Screening crystals that contain aluminium for a target estimated Vickers hardness

Calculations with PET-OMAD-S in UPET are run on one candidate at a time to find which of 8 crystals that contain aluminium has an estimated Vickers hardness of 15.56 GPa, within 0.20 GPa. Earlier calculations supply the formation energy for the candidates, tabulated here.

<table>
<tr><th>candidate</th><th>formation energy (eV/atom)</th></tr>
<tr><td>AlIn3N4 (P3m1)</td><td>−0.30</td></tr>
<tr><td>Al8AsP7 (R3m)</td><td>−0.55</td></tr>
<tr><td>Al3SbAsP (P3m1)</td><td>−0.32</td></tr>
<tr><td>Al2In2Sb3As (R3m)</td><td>−0.13</td></tr>
<tr><td>AlAs (zinc blende)</td><td>−0.43</td></tr>
<tr><td>Al2InSb3 (P3m1)</td><td>−0.09</td></tr>
<tr><td>AlGa2N3 (P3m1)</td><td>−0.90</td></tr>
<tr><td>Al4AsP3 (Amm2)</td><td>−0.53</td></tr>
</table>

Earlier results for crystals that contain aluminium show that those with a higher formation energy mostly have a lower estimated Vickers hardness, which guides the choice.

The first candidate is Al2In2Sb3As, with an estimated Vickers hardness of 3.40 GPa. As the value is below the target, AlGa2N3 is chosen next for its lower formation energy of −0.90 eV/atom. It yields 15.70 GPa. The search ends with this crystal, which meets the target after two runs.